We search 9 crystals of space group I-4m2 that contain sulfur for a maximum zone-centre phonon frequency without LO shift of 280.3 cm⁻¹, allowing 5.0 cm⁻¹ either way. One candidate at a time, the maximum zone-centre phonon frequency without LO shift is calculated with PET-OMat-S in UPET 0.3.1.

For each candidate, the volume per atom is already known from earlier calculations. The values are collected in the following table.

```
candidate,volume per atom (Å³)
Ga2GeS4,19.715
Mg5TeSe2S2,26.671
GeAs2Te2S2,23.959
MgCd4S5,25.514
GeBi2Te2S2,28.560
Mn3SeS2,23.666
GeSb2Te2S2,27.058
Zn3Se2S,22.440
Pb5SeS4,37.246
```

Earlier results show that, for crystals of space group I-4m2 that contain sulfur, the maximum zone-centre phonon frequency without LO shift is mostly lower where the volume per atom is larger. This is the rule we use to pick candidates.

1. We begin with GeBi2Te2S2, which gives 223.6 cm⁻¹.
2. We are too low, which points to a crystal with a smaller volume per atom. With 23.959 Å³, GeAs2Te2S2 fits, and it gives 234.9 cm⁻¹.
3. The result is below the target. We therefore move to a smaller volume per atom and try Ga2GeS4 (19.715 Å³), which gives 345.5 cm⁻¹.
4. Joining the last two results with a straight line points to a volume per atom of about 22.217 Å³. Among the remaining crystals, Zn3Se2S is closest with 22.440 Å³. It yields 281.5 cm⁻¹.

This crystal matches the target of 280.3 cm⁻¹, so the search ends after four runs.